Searching films that contain thorium for a target surface energy

Goal: find among 11 films that contain thorium one with a surface energy of 1.017 J/m² within 0.050 J/m². Candidates are calculated one after another using PET-OMat-S in UPET 0.3.1.

For each candidate, the mean nearest-neighbour distance is already known from earlier calculations. The values are:

```
candidate      crystal structure    film  mean nearest-neighbour distance (Å)
ThB12(001)                 Fm-3m   3.8 Å                                 1.75
ThOs2Si2(100)             I4/mmm   4.2 Å                                 2.52
ThAu2Si2(100)             I4/mmm   6.5 Å                                 2.61
ThHg2(11-20)            P6_3/mmc   9.7 Å                                 3.03
Th3Ge2(101)               P4/mbm   3.6 Å                                 2.92
ThPd2Si2(100)             I4/mmm   6.3 Å                                 2.56
ThPdSn(110)         half-Heusler   9.5 Å                                 2.83
ThN(001)               rock salt  12.8 Å                                 2.50
Th3Na(111)            Cu3Au type   8.6 Å                                 3.46
ThCd2(11-20)              P6/mmm  12.5 Å                                 3.08
ThWB4(010)                  Cmmm  14.4 Å                                 2.05
```

The search relies on earlier results for films that contain thorium. In these, the surface energy is mostly lower where the mean nearest-neighbour distance is larger.

1. Starting candidate: Th3Na(111), with 0.757 J/m².
2. That is too low. Next comes a crystal with a smaller mean nearest-neighbour distance: ThCd2(11-20), at 3.08 Å. It gives 0.856 J/m².
3. By a straight line through the last two points, the target lies at a mean nearest-neighbour distance of about 2.46 Å. The next pick is ThN(001) (2.50 Å), which gives 0.958 J/m².
4. Linear estimate: mean nearest-neighbour distance about 2.16 Å. Closest left: ThWB4(010), at 2.05 Å. Value: 2.042 J/m².

Search ended without a match. From the results so far and the search rule, the wanted crystal should have a mean nearest-neighbour distance between 2.05 Å and 2.50 Å. No untried candidate has a mean nearest-neighbour distance in that range. Closest result: ThN(001), at 0.958 J/m².